## Determination of the share of Ga replaced by Ni at which Ga2O3 (C2/m) attains a specified lattice parameter b

At which share of Ga replaced by Ni does the lattice parameter b of Ga2O3 (C2/m) come to 3.0258 Å, to within 0.0010 Å? This is answered here by HISS calculations using the unnamed plane-wave code. Calculations are available only at the settings 0, 8.33, 12.5 and 25 %.

Starting at 25 %, the calculation yields 3.0455 Å. The first run was made at an extreme of the available settings, and the value obtained was too high. Only the settings on one side therefore remain, and 8.33 % is taken next. It gives 3.0288 Å. The result moved toward the target without reaching it. Continuing to 0 % gives 3.0226 Å. No available setting gives a result within the tolerance. The target of 3.0258 Å lies between the results for 0 % and 8.33 %, which are neighbouring settings, but neither result is close enough. The closest is obtained at 8.33 %, with 3.0288 Å. A straight line between the two results reaches the target at about 4.3 %.